The question is at which biaxial strain in the (100) plane the density of AgAu (P4/mmm) reaches 14.15 g/cm³, within 0.02 g/cm³. It is answered by PBE calculations in GPAW. Runs can be performed at the following settings only: -0.5, 0, +0.5 and +1 %.

At 0 %, a value of 14.10 g/cm³ is found in the first run. It is known that stretching a crystal usually lowers its density. With the current value too low, the search was therefore moved to −0.5 %, which gave 14.18 g/cm³. The search ends without a setting inside the tolerance. Of the two neighbouring settings −0.5 % and 0 %, whose results enclose the target of 14.15 g/cm³, the closer one is −0.5 %, at 14.18 g/cm³. Linear interpolation between them places 14.15 g/cm³ at about −0.31 %.